**Biaxial strain in the (001) plane as a control on the minimum direct gap of C (diamond)**

For C (diamond), the question is which biaxial strain in the (001) plane yields a minimum direct gap of 6.895 eV within 0.005 eV. Calculations with HSE06+D4, carried out in the unnamed code, provide the answer. The structures used here had previously been relaxed with PBE. No settings other than -1.5, -1, -0.5 and 0 % were considered in the runs.

We begin at -0.5 %, where the calculation yields 6.928 eV.

The value lies above the target. Since one run alone cannot show the direction, we try 0 % next and obtain 6.960 eV.

A straight line through the last two runs reaches the target at about -1.02 %. The nearest available setting is -1 %, which gives 6.895 eV.

This meets the target of 6.895 eV within the tolerance, which concludes the search after three runs.